Sought: the pressure that gives MgSnN2 (P3m1) a minimum optical phonon frequency of 120 cm⁻¹, within 1 cm⁻¹. All runs were made with MACE-MPA-0 in MACE. No settings other than 0, 4, 8, 12 and 16 GPa were considered in the calculations.

The value obtained in the first run, at 0 GPa, is 115 cm⁻¹.

A value that was too low was obtained in the first run, which used one of the two extreme settings. The remaining candidates all lay on one side, and 8 GPa was taken next. The result was 120 cm⁻¹.

The target 120 cm⁻¹ is thereby reached within the tolerance, and no further runs were made.